Among 13 carbon-doped crystals, we look for a gap between filled and empty levels of 0.291 eV within 0.050 eV, calculating one candidate after another with r2SCAN in the unnamed plane-wave code. Earlier calculations already provide the change in volume per atom for every candidate, listed here.

```
candidate   crystal structure                     defect  change in volume (%)
Al2Ga3InN6                 Cm  C-doped, cell of 36 atoms                 0.942
Hf3Ge3N8                 Imm2  C-doped, cell of 28 atoms                 1.347
InAs              zinc blende  C-doped, cell of 32 atoms                −3.431
Li4HN                  I4_1/a  C-doped, cell of 24 atoms                 3.482
SiGe5N8                    Pm  C-doped, cell of 28 atoms                 1.234
Ge3As4                   P31c  C-doped, cell of 28 atoms                −3.003
YSc2In2N5                Imm2  C-doped, cell of 30 atoms                 0.905
Si3N4                  P6_3/m  C-doped, cell of 42 atoms                 0.967
In6As5P                  P3m1  C-doped, cell of 48 atoms                −2.262
SnS                      Pnma  C-doped, cell of 32 atoms                −3.018
Al2GaInN4                  Cm  C-doped, cell of 32 atoms                 0.968
Al2AsP                   P3m1  C-doped, cell of 48 atoms                −2.112
SiGe6Sn5                 P31m  C-doped, cell of 36 atoms                −3.242
```

Candidates are chosen using a trend seen in earlier results for carbon-doped crystals. Those with a larger change in volume per atom mostly show a larger gap between filled and empty levels. We begin with C-doped Al2AsP, which gives 0.000 eV. This is too low, so the next candidate has a larger change in volume per atom: C-doped YSc2In2N5, with 0.905 %. It gives 0.142 eV. Since the value is below the target, we turn to C-doped SiGe5N8, with a larger change in volume per atom of 1.234 %. It returns 1.294 eV. Too high. The next choice is C-doped Al2Ga3InN6, whose change in volume per atom of 0.942 % is smaller, and its result is 0.177 eV. The result falls short of the target. We move to a larger change in volume per atom and take C-doped Al2GaInN4 (0.968 %), which yields 0.271 eV. With this, the crystal that was looked for is found.